Which of 14 crystals that contain germanium has a minimum direct gap of 2.38 eV, within 0.20 eV? Candidates were calculated one at a time using r2SCAN in VASP.

The table below records the mean nearest-neighbour distance of each candidate, as obtained in earlier calculations.

```
candidate      structure  mean nearest-neighbour distance (Å)
Si2Ge3              R-3m                               2.4071
Mg2SiGeN4             Pc                               1.8384
Si5GeSn2           P-42m                               2.4453
Li2GeSe3            Imm2                               2.3965
Ge3TeSeS            P3m1                               2.6536
SiGe3O8              R-3                               1.8440
Al2SiGeO7             Cm                               1.6986
Hf3GeO8             Pmmm                               2.0071
Si3Ge5                Pm                               2.4001
TlGeI3              Cmcm                               3.1044
SiGe9              I-4m2                               2.4439
HfMnIrGe           F-43m                               2.6654
ZrSi2Ge4SnO16         Cm                               1.8628
Si2GeO6             C222                               1.6226
```

Previous results for crystals that contain germanium had shown that a larger mean nearest-neighbour distance was mostly accompanied by a smaller minimum direct gap, and the next pick was based on this.

A first calculation for Mg2SiGeN4 returned 4.29 eV.

To bring the value down, a larger mean nearest-neighbour distance was needed. Li2GeSe3, at 2.3965 Å, was calculated and returned 1.00 eV.

A straight line through the last two results put the target at a mean nearest-neighbour distance of about 2.1624 Å. Of the remaining candidates, Hf3GeO8 came nearest (2.0071 Å) and gave 2.24 eV.

This crystal fulfilled the target, 2.38 eV, and the search ended after three runs.